Target: a band gap of 3.823 eV for In2Ge2O7 (C2/m), within 0.010 eV. The setting varied is pressure, and the band gap is calculated with HSE06@PBE using GPAW. Prior to the calculations, each structure was relaxed with r2SCAN. Only the following settings can be checked: 0, 1.5, 3 and 6 GPa.

Run 1 was made at 0 GPa and gave 3.753 eV. The first run used the setting at one end of the range, and its value came out too low. Only settings on one side remain, so 3 GPa is next. It gives 3.885 eV.

Drawing a straight line through the last two results puts the target near 1.6 GPa. At 1.5 GPa, the nearest setting available, the result is 3.821 eV. Since this is within tolerance, the search ends after three runs.